Which of 9 crystals of space group P2/m has a mean nearest-neighbour distance of 2.8404 Å, to within 0.0200 Å? The mean nearest-neighbour distance is calculated for one candidate at a time, with r2SCAN+rVV10 in VASP. The following table gives the known mean atomic mass for each candidate.

| candidate | mean atomic mass (u) |
|---|---|
| MoSnTe4 | 120.84 |
| ZrHfSe4 | 97.60 |
| PdMoSe4 | 86.38 |
| Y6ScInN8 | 50.33 |
| Cu7AuO4 | 58.82 |
| ZrTaTe4 | 130.43 |
| W3Mo | 161.87 |
| HfPdSe4 | 100.13 |
| YAl2InN4 | 39.21 |

Previous work on crystals of space group P2/m shows that a higher mean atomic mass mostly comes with a larger mean nearest-neighbour distance, which gives us a sensible order in which to try the candidates. The first candidate is PdMoSe4, whose mean nearest-neighbour distance comes out at 2.5253 Å. The value lies below the target, and the next choice is therefore ZrTaTe4, with a higher mean atomic mass of 130.43 u. Its result is 2.8284 Å. As this falls within the tolerance, the search ends with this crystal, after two runs in total.